**Determination of the shear strain between [0001] and [1-100] at which Ti3V2CN4 (R3m) attains a specified mean nearest-neighbour distance**

Calculations with PET-MAD-S 1.6 in UPET are used to establish the shear strain between [0001] and [1-100] that gives Ti3V2CN4 (R3m) a mean nearest-neighbour distance of 2.075 Å, to within 0.003 Å. Calculations are available only at the settings 0, +1.8, +3.6 and +5.4 %.

The first run, at 0 %, gives 2.080 Å. The first run was made at an extreme of the available settings, and the value obtained was too high. Only the settings on one side therefore remain, and +3.6 % is taken next. It gives 2.050 Å.

The target lies between the results at 0 % and +3.6 %, so +1.8 % is tried next. It gives 2.065 Å. Between the neighbouring settings 0 % and +1.8 % no further setting is available, and the target of 2.075 Å falls between their results. Neither result is within the tolerance. The best approximation is 2.080 Å, obtained at 0 %. By interpolation along a straight line, the target would be reached at about +0.6 %.

The calculations referred to above are collected in the table that follows, listed in sequence.

| strain (%) | mean nearest-neighbour distance (Å) |
|---|---|
| 0 | 2.080 |
| 3.6 | 2.050 |
| 1.8 | 2.065 |